Among 9 crystals of space group P4/mmm that contain oxygen, one with a maximum zone-centre phonon frequency without LO shift of 746.74 cm⁻¹, within 9.00 cm⁻¹, is sought. Each candidate gets a separate SevenNet-l3i5 calculation in SevenNet 0.13.0. From earlier calculations, the candidates have the following bulk moduli:

```
candidate	bulk modulus (GPa)
Sr3Fe2CoO6	94.38
Ba2HfGeO6	151.51
BaCaRu2O6	155.79
BaZr2PbO6	149.21
Ba2SrHf3O9	159.70
WMoO6	205.48
Sr3Zr2SnO9	150.26
RbKNb2O6	172.51
ZrGe2SnO6	166.24
```

Within crystals of space group P4/mmm that contain oxygen, earlier results indicate that the maximum zone-centre phonon frequency without LO shift is mostly higher where the bulk modulus is higher. This guides which candidate comes next. For Sr3Fe2CoO6, the first candidate, the maximum zone-centre phonon frequency without LO shift comes out as 413.62 cm⁻¹. Too low, so the search moves to a higher bulk modulus and takes Ba2SrHf3O9 (159.70 GPa), which yields 747.99 cm⁻¹. The search ends here. This crystal meets the target of 746.74 cm⁻¹.